### Finding the share of Ga replaced by In that gives GaAs (zinc blende) a chosen density

At what share of Ga replaced by In does the density of GaAs (zinc blende) come to 5.462 g/cm³, give or take 0.010 g/cm³? This search answers the question with PET-OMat-S+D3(BJ) calculations run in UPET. Runs are available at 0, 25, 50, 75 and 100 % and at no other settings.

A first calculation at 50 % returns 5.401 g/cm³.

This is too low. With a single run we cannot tell which direction to move, so a second run is made at 0 %. It gives 5.229 g/cm³.

Drawing a straight line through the last two points puts the target near 68 %. We run the closest available setting, 75 %, and obtain 5.462 g/cm³.

The result is close enough to the target of 5.462 g/cm³, and no further runs are needed.